The question addressed here is what biaxial strain in the (001) plane gives Al2GaAs2P (Cm) a mean nearest-neighbour distance of 2.3829 Å, within 0.0010 Å. It is answered by a sequence of PBEsol calculations in VASP. Calculations are available only at the following settings: -2.25, -1.5, -0.75 and 0 %.

Starting at 0 %, the value obtained is 2.3964 Å. So far the result is too high. It is known that stretching a crystal usually moves its atoms apart. The search therefore moves to -0.75 %, which yields 2.3898 Å. Linear estimation from the two latest results suggests a setting of about -1.53 %. The nearest one available, -1.5 %, returns 2.3824 Å. With 2.3824 Å at -1.5 %, the target is reached. The search required three runs.